Screening crystals of space group P-6m2 for a target Debye temperature

You want to know which of 15 crystals of space group P-6m2 comes to a Debye temperature of 511 K, give or take 20 K. I work through them one at a time with r2SCAN in the unnamed code.

From earlier calculations, the candidates have the following values of mean nearest-neighbour distance.

```
candidate   mean nearest-neighbour distance (Å)
WMo3N4                                    2.160
Zr2TiNbN4                                 2.205
ScGaIn2O6                                 2.032
Zr2HfNbN4                                 2.247
ScAlIn2O6                                 2.001
SiC                                       1.768
NbAlWC                                    2.308
RbSn2AsBr2                                3.154
RbGe2AsBr2                                2.995
Cr3Ge2                                    2.349
NbAlC2                                    2.181
WMo2C3                                    2.194
SiSn                                      2.487
TaNbN2                                    2.206
Ta4NbP5                                   2.534
```

For crystals of space group P-6m2, earlier results show the Debye temperature mostly falling as the mean nearest-neighbour distance rises. I use this to pick the next candidate.

I start with SiC, which gives 1110 K. That is too high, so I take a crystal with a larger mean nearest-neighbour distance next: Ta4NbP5, whose mean nearest-neighbour distance is 2.534 Å. It gives 466 K. A straight line through the last two results puts the target at a mean nearest-neighbour distance of about 2.480 Å. Of the crystals left, SiSn comes nearest (2.487 Å), and it gives 333 K. SiSn breaks the rule of thumb and lands further from the target. The mean nearest-neighbour distance is only part of it. Since the result lies below the target, I pick TaNbN2, whose mean nearest-neighbour distance is smaller at 2.206 Å. It gives 683 K. Going by a straight line through the last two results, the target lies near a mean nearest-neighbour distance of 2.344 Å. The closest remaining candidate is Cr3Ge2, at 2.349 Å, which gives 446 K. From the last two results, a straight line gives about 2.310 Å for the mean nearest-neighbour distance. I take NbAlWC (2.308 Å), the nearest candidate left, and get 510 K. It falls within the tolerance, so this crystal is the one, found after six runs.